We ask at which biaxial strain in the (0001) plane the effective hole mass of KNaCl2 (P-3m1) reaches 1.511 mₑ, within 0.006 mₑ, and answer this with PBE calculations in VASP 6.6.1. Runs are available at -0.75, 0, +0.75 and +1.5 % and at no other settings.

Beginning at 0 %, we find 1.528 mₑ.
This is too high, and a single run does not tell us which way to go, so we made a second run at −0.75 %. It gives 1.496 mₑ.
Between −0.75 % and 0 %, two neighbouring settings, the result passes through 1.511 mₑ, yet neither run is within the tolerance. We therefore report −0.75 % as the closest, at 1.496 mₑ, and note that linear interpolation gives about −0.40 %.